### Maximum zone-centre phonon frequency without LO shift across a set of crystals that contain nitrogen

Which of 10 crystals that contain nitrogen has a maximum zone-centre phonon frequency without LO shift of 451.8 cm⁻¹, within 10.0 cm⁻¹? The maximum zone-centre phonon frequency without LO shift is calculated with PET-OMAD-S in UPET 0.3.1, one candidate at a time.

For each candidate, the mean nearest-neighbour distance from earlier calculations is given in the table.

| candidate | structure | mean nearest-neighbour distance (Å) |
|---|---|---|
| GaInSbN | Pmm2 | 2.21 |
| NbVN2 | P-6m2 | 2.11 |
| ScAl2N3 | P3m1 | 1.92 |
| CaZrPN | R3m | 2.44 |
| Au4BN2Cl | P4/mmm | 1.99 |
| ScAlInN3 | I4mm | 2.08 |
| ZnSnN2 | R3m | 2.04 |
| In6AsPN4 | P3m1 | 2.24 |
| AlBSbN | R3m | 1.84 |
| ZrTa2N3 | P-62m | 2.14 |

Earlier results for crystals that contain nitrogen show that those with a larger mean nearest-neighbour distance mostly have a lower maximum zone-centre phonon frequency without LO shift. This trend guides the choice of candidates. Starting with AlBSbN, the result is 838.4 cm⁻¹. This lies above the target. With its larger mean nearest-neighbour distance of 2.08 Å, ScAlInN3 is calculated next and gives 694.5 cm⁻¹. Being above the target, this calls for a larger mean nearest-neighbour distance. In6AsPN4, at 2.24 Å, gives 533.3 cm⁻¹. Above the target, the search moves to a larger mean nearest-neighbour distance and takes CaZrPN (2.44 Å). This gives 445.1 cm⁻¹. With a result inside the tolerance, this is the crystal sought, found after four runs.